Which of 8 crystals that contain indium has a formation energy of −0.83 eV/atom, to within 0.07 eV/atom? The formation energy is obtained candidate by candidate from PBEsol calculations in VASP.

Values of volume per atom for the candidates, obtained in earlier calculations, are collected in the table below.

| candidate | structure | volume per atom (Å³) |
|---|---|---|
| Al3Ga2In5As10 | Pm | 25.39 |
| ZrHfIn6 | I4mm | 21.61 |
| In6As4PN | Pmm2 | 25.19 |
| InAgAuSn | P2/m | 22.13 |
| Al3InSb3As | R3m | 28.84 |
| GaInS3 | R-3 | 19.89 |
| LuGa2InO6 | R3 | 11.29 |
| GaInSiO4 | C2/m | 14.37 |

For crystals that contain indium, previous results show a higher formation energy in most cases where the volume per atom is larger. This relation directs the search.

ZrHfIn6 is taken first and gives −0.22 eV/atom. This is too high, so a crystal with a smaller volume per atom is taken next: GaInSiO4, whose volume per atom is 14.37 Å³. It gives −1.79 eV/atom. A straight line through the last two results places the target at a volume per atom of about 18.80 Å³. Of the remaining candidates, GaInS3 comes closest (19.89 Å³) and gives −0.56 eV/atom. The search ended without a match. The results so far and the rule that guided the search place the wanted crystal at a volume per atom between 14.37 Å³ and 19.89 Å³, but none of the untried candidates lies in that range. The closest result was that of GaInS3, at −0.56 eV/atom.